## Screening of crystals of space group P-31m by mean nearest-neighbour distance

Among 11 crystals of space group P-31m, a crystal with a mean nearest-neighbour distance of 2.0737 Å is sought, within a tolerance of 0.0070 Å. Each candidate is calculated in turn, with PBEsol in Quantum ESPRESSO.

The following table gives the known mean atomic mass of each candidate.

```json
[
  {"candidate": "BaCaSb4O12", "mean atomic mass (u)": 47.58},
  {"candidate": "PbSb2O6", "mean atomic mass (u)": 60.75},
  {"candidate": "Mo2C", "mean atomic mass (u)": 67.97},
  {"candidate": "CaPbSb4O12", "mean atomic mass (u)": 51.46},
  {"candidate": "CrAs2O6", "mean atomic mass (u)": 33.09},
  {"candidate": "CrSb2O6", "mean atomic mass (u)": 43.50},
  {"candidate": "CaTa2O6", "mean atomic mass (u)": 55.33},
  {"candidate": "CrP2O6", "mean atomic mass (u)": 23.33},
  {"candidate": "Li2HfF6", "mean atomic mass (u)": 34.04},
  {"candidate": "V2N", "mean atomic mass (u)": 38.63},
  {"candidate": "Ta2N", "mean atomic mass (u)": 125.30}
]
```

Among crystals of space group P-31m, a higher mean atomic mass has in earlier results mostly gone with a larger mean nearest-neighbour distance, and the selection is made accordingly. For CaPbSb4O12, the first candidate, the calculation gave 2.0612 Å. The value lies below the target. The next calculation was for CaTa2O6, which has a higher mean atomic mass (55.33 u), and the result was 2.0324 Å. For CaTa2O6, the result moved in the wrong direction. This shows that the mean atomic mass is not all that matters. The search continues with the remaining candidates. As the value is too low, the search moved to a higher mean atomic mass, choosing Mo2C (67.97 u). The calculation gave 2.0887 Å. A linear estimate from the last two results placed the target at a mean atomic mass of about 64.60 u. The nearest candidate left was PbSb2O6 (60.75 u), which gave 2.0733 Å. The result matches the target of 2.0737 Å, so this is the crystal that was looked for. The search took four runs.